For SnPb3S4 (P4/mmm), we looked for the share of S replaced by Bi at which the lattice parameter a was 4.295 Å, give or take 0.004 Å. We ran PBE in CP2K 2026.2 at one setting after another. We restricted ourselves to 0, 6.25, 12.5 and 25 %, because no calculations could be carried out at any other setting.

The first run, at 0 %, gave 4.221 Å. We had started at one end of the range, and the result there was already too low. Because no setting lay further out on that side, the search could only continue in the other direction. The next run used 6.25 % and returned 4.240 Å. From the last two points, a straight line gave about 24.3 % for the target. The nearest available setting was 25 %. It gave 4.297 Å. This was within the tolerance, so the search stopped here.